The biaxial strain in the (10-10) plane required for the mean nearest-neighbour distance of TaNb2Ru9 (P-3m1) to reach 2.69 Å, within a tolerance of 0.01 Å, is located by a series of PET-OMat-S runs in UPET. Runs could be performed at -2.4, -1.6, -0.8 and 0 % only.

A value of 2.71 Å results from the initial calculation at -1.6 %. The value obtained so far was too high. Since stretching a crystal usually moves its atoms apart, the search was moved to -2.4 %, where 2.69 Å was obtained. This result is within the tolerance, so the search was concluded.